### Finding the biaxial strain in the (010) plane that gives GeSnSe2 (Pmn2_1) a set density

Goal: a density of 5.926 g/cm³ ± 0.010 g/cm³ for GeSnSe2 (Pmn2_1), by varying the biaxial strain in the (010) plane. Calculations: rev-vdW-DF2, Quantum ESPRESSO. The available settings are -2.25, -1.5, -0.75 and 0 %, and no others.

A first run at 0 % yields 5.719 g/cm³.

Value too low. Since stretching a crystal usually lowers its density, next: -0.75 %, giving 5.787 g/cm³.

A straight line through the last two runs reaches the target near -2.28 %. The nearest available setting, -2.25 %, gives 5.920 g/cm³.

The result is close enough to 5.926 g/cm³, so the search is complete after three runs.